## Screening crystals of three elements for effective hole mass

Which of 13 crystals of three elements has an effective hole mass of 0.781 mₑ, to within 0.090 mₑ? The effective hole mass is obtained candidate by candidate from PBE+D3(BJ) calculations in Quantum ESPRESSO. Values of band gap for the candidates, obtained in earlier calculations, are collected in the table below.

```
candidate  structure  band gap (eV)
Al2SbAs        P-4m2          0.725
Ca3MgCl8        C2/m          4.900
Br2Cl3F3          Cm          1.661
ZnSiN2          R-3m          2.373
HgPbSe2          R3m          0.633
SbSBr           Pnma          1.631
Cd2HgCl6        C2/m          2.507
Al4SeS3         P3m1          1.290
B6PN5          P-6m2          0.495
Pb2I3Br         P3m1          2.213
SnPb3I8         P2/m          1.998
AgSO3         P2_1/m          1.368
GaBP2            R3m          0.373
```

In earlier work on crystals of three elements, crystals with a larger band gap were mostly found to have a larger effective hole mass. The search uses this tendency to select candidates.

The search begins with AgSO3, whose effective hole mass comes out as 2.345 mₑ. The value lies above the target. The search therefore moves to B6PN5, with a smaller band gap of 0.495 eV, and obtains 0.106 mₑ. By a linear estimate, the target corresponds to a band gap of about 0.758 eV. Al2SbAs, whose band gap of 0.725 eV is nearest among the remaining candidates, yields 0.193 mₑ. Since the result is too low, Al4SeS3 is chosen next for its larger band gap (1.290 eV). Its calculation yields 0.563 mₑ. The search ended without a match. The results so far and the rule that guided the search place the wanted crystal at a band gap between 1.290 eV and 1.368 eV, but none of the untried candidates lies in that range. The closest result was that of Al4SeS3, at 0.563 mₑ.